The task is to find, among 14 crystals that contain zirconium, a crystal whose band gap lies within 0.200 eV of 6.047 eV. Candidates are calculated one after the other with HSE06 in VASP. The table below collects the volume per atom of the candidates, as found in earlier calculations.

```
candidate,structure,volume per atom (Å³)
ZrS,P4/nmm,17.678
Zr2HfTiS8,C222,23.030
SrZrN2,R-3m,14.462
ZrSO,P4/nmm,13.562
ZrTeO,P4/nmm,20.764
MgZrAlIr,F-43m,16.414
ZrHfO4,I4_1/a,11.017
ZrPdSn,half-Heusler,21.231
Zr2SiGeO8,I-4m2,11.301
ZrHfTi2O8,Cmmm,11.426
Ba2ZrHfO6,Fm-3m,14.555
ZrSnO4,Pmmm,12.442
ZrO2,I4_1/amd,14.261
Ca2ZrO4,I4/mmm,14.368
```

Since earlier results for crystals that contain zirconium show that those with a larger volume per atom mostly have a smaller band gap, the volume per atom of each candidate offered a guide to where its band gap would lie.

For the first candidate, Zr2HfTiS8, the calculated band gap is 0.901 eV. This is too low, so a crystal with a smaller volume per atom is next: ZrO2, whose volume per atom is 14.261 Å³. It gives 5.594 eV. The last two results, joined by a straight line, point to a volume per atom of about 13.415 Å³. Running ZrSO (13.562 Å³), the nearest remaining, gives 1.616 eV. With ZrSO, the result moved in the wrong direction, so the volume per atom does not fully determine the outcome. The search continues from here. With the value too low, a candidate with a smaller volume per atom follows. ZrHfO4, whose volume per atom is 11.017 Å³, gives 5.983 eV. The search ends here, as this crystal is the one that was looked for.